**A search for a set linear thermal expansion coefficient at 300 K across crystals of space group P4/mmm**

Goal: pick, from 15 crystals of space group P4/mmm, a crystal with a linear thermal expansion coefficient at 300 K of 15.3 ×10⁻⁶/K within 0.7 ×10⁻⁶/K. The linear thermal expansion coefficient at 300 K comes from LDA runs in VASP 6.6.1, one candidate at a time.

We already know the shear modulus of each candidate from earlier calculations, listed here.

| candidate | shear modulus (GPa) |
|---|---|
| SrCaTe2 | 25.05 |
| Sc2AsP | 64.33 |
| K4SeS | 9.92 |
| MnFe | 171.43 |
| Mg4SiGe | 45.40 |
| Ba2SeS | 25.67 |
| IrRu | 251.21 |
| HfTiH4 | 35.71 |
| NiIrSi4 | 54.67 |
| K2HCl | 11.77 |
| TiAlN2 | 205.97 |
| ScAlN2 | 187.33 |
| CaLa | 12.15 |
| AuPd | 54.34 |
| Ca2TeSe | 31.40 |

Within crystals of space group P4/mmm, a higher shear modulus mostly means a smaller linear thermal expansion coefficient at 300 K, as earlier results show. This trend steers the selection.

We start with Mg4SiGe, which gives 14.2 ×10⁻⁶/K. Too low. The next choice is Ca2TeSe, with a lower shear modulus of 31.40 GPa, and it returns 15.3 ×10⁻⁶/K. That value meets the target, which identifies this crystal and ends the search.